The target is a work function of 4.193 eV for TaNbP2 (P-6m2), to within 0.001 eV. The setting varied is thickness of a film with (11-20) faces, and each run uses PBEsol in GPAW 26.7.0. Calculations are available only at the following settings: 4.9, 6.6, 8.2 and 9.9 Å.

The first run, at 9.9 Å, gives 4.112 eV. Too low a value at the very first setting, which lies at one end of the range, leaves settings on one side only. Of these, 8.2 Å is tried next and gives 4.193 eV. With that, the result lies within the tolerance, and the search stops after two runs.